A maximum zone-centre phonon frequency without LO shift of 434 cm⁻¹, within 20 cm⁻¹, is the target for a search among 9 crystals that contain iridium. The calculations use MACE-MPA-0 in MACE 0.3.16, one candidate after another.

Earlier calculations give the volume per atom of each candidate:

<table>
<tr><th>candidate</th><th>structure</th><th>volume per atom (Å³)</th></tr>
<tr><td>TiIrO4</td><td>Cmmm</td><td>11.1</td></tr>
<tr><td>TiIrRuW</td><td>P4mm</td><td>15.0</td></tr>
<tr><td>CuIr</td><td>P3m1</td><td>13.5</td></tr>
<tr><td>Fe3NiPt3Ir</td><td>P2/m</td><td>13.9</td></tr>
<tr><td>LaIrGe3</td><td>I4mm</td><td>20.3</td></tr>
<tr><td>Ti3Ir3Si2Ge</td><td>P-62m</td><td>14.9</td></tr>
<tr><td>ZrIr3</td><td>Cu3Au type</td><td>15.9</td></tr>
<tr><td>Ca2Ir2O5</td><td>P4/mmm</td><td>13.3</td></tr>
<tr><td>Ni3IrSi3Ge</td><td>Pm</td><td>13.1</td></tr>
</table>

The search is guided by a trend seen in earlier results for crystals that contain iridium: where the volume per atom is larger, the maximum zone-centre phonon frequency without LO shift is mostly lower.

1. First comes TiIrO4. Its maximum zone-centre phonon frequency without LO shift is 664 cm⁻¹.
2. Too high, so the search moves to a larger volume per atom. The choice is CuIr, with 13.5 Å³, which gives 223 cm⁻¹.
3. Drawing a straight line through the last two results gives a volume per atom of about 12.4 Å³. Ni3IrSi3Ge, with 13.1 Å³, lies nearest and yields 390 cm⁻¹.

No untried candidate has a volume per atom between 11.1 Å³ and 13.1 Å³, the range in which the results and the search rule place the wanted crystal. The search therefore stops without a find. Of the crystals computed, Ni3IrSi3Ge came closest, at 390 cm⁻¹.